One candidate at a time, the band gap of 10 crystals of space group I-42m that contain sulfur is calculated with r2SCAN in VASP until one comes to 3.34 eV, within 0.10 eV.

The following table gives the known mean atomic mass of every candidate.

\begin{tabular}{lr}
\hline
candidate & mean atomic mass (u) \\
\hline
In2CdS4 & 67 \\
Cu2HgSbS4 & 72 \\
Li3PS4 & 23 \\
AlAuHg2S4 & 94 \\
ZnIn2S4 & 60 \\
Mg2AlAgS4 & 39 \\
In4GeSb2S & 101 \\
ZnAg2GeS4 & 60 \\
MgZn2CdS4 & 49 \\
Hg4TeS3 & 128 \\
\hline
\end{tabular}

Among crystals of space group I-42m that contain sulfur, a higher mean atomic mass mostly goes with a smaller band gap, according to earlier results. The search uses this.

Starting with AlAuHg2S4 gives a band gap of 0.28 eV. The value is below the target, so Li3PS4 comes next. Its mean atomic mass, 23 u, is lower, and its result is 3.31 eV. The target value 3.34 eV is met by this crystal, and the search stops.